Which of the 12 crystals of three elements reaches a Debye temperature of 342 K, within 20 K? The candidates are calculated in turn with PBEsol, using the unnamed plane-wave code. The following table gives the volume per atom of the candidates, as obtained in earlier calculations.

\begin{tabular}{lr}
\hline
candidate & volume per atom (Å³) \\
\hline
TaNbMo2 (Cmm2) & 16.356 \\
AlMoO4 (Cmmm) & 9.836 \\
AlCo2Ge2 (P-3m1) & 13.207 \\
GaCuTe2 (I4\_1/amd) & 21.870 \\
Al2RhOs (Heusler) & 13.249 \\
TiIrSi2 (Pmmm) & 13.482 \\
TiAlNi2 (Heusler) & 12.372 \\
ScTiN2 (P4/mmm) & 10.114 \\
Ta3WN4 (P-6m2) & 10.468 \\
VMoC (I-4m2) & 11.600 \\
PdIrGe2 (Pmc2\_1) & 15.596 \\
Hf3NbN4 (Pmmm) & 11.191 \\
\hline
\end{tabular}

The choice is guided by earlier results for crystals of three elements, which show that those with a larger volume per atom mostly have a lower Debye temperature.

1. For AlMoO4, taken first, the result is 794 K.
2. Since the value lies above the target, TaNbMo2 follows, with its larger volume per atom of 16.356 Å³. It yields 353 K.

Since this is within the tolerance, this crystal is the one that was looked for.